We searched for the share of As replaced by P that brings the mean nearest-neighbour distance of AlInAs2 (Cm) to 2.4055 Å within 0.0030 Å, calculating each setting with PET-OMAD-S in UPET. The available runs are restricted to 0, 16.7, 50, 83.3 and 100 %, and intermediate settings were not computed.

At 0 %, the starting point, the result is 2.4979 Å. With the first run at an extreme setting giving too high a value, there was only one way to go, and 16.7 % was run next, giving 2.4767 Å. A linear estimate from the last two runs points to about 73 %. We used 83.3 %, as near to this as possible, and found 2.4135 Å. The change was in the right direction but too small, and the next run, at 100 %, goes further. It gives 2.4068 Å. This lies within the tolerance around the target of 2.4055 Å, so the search ends after four runs.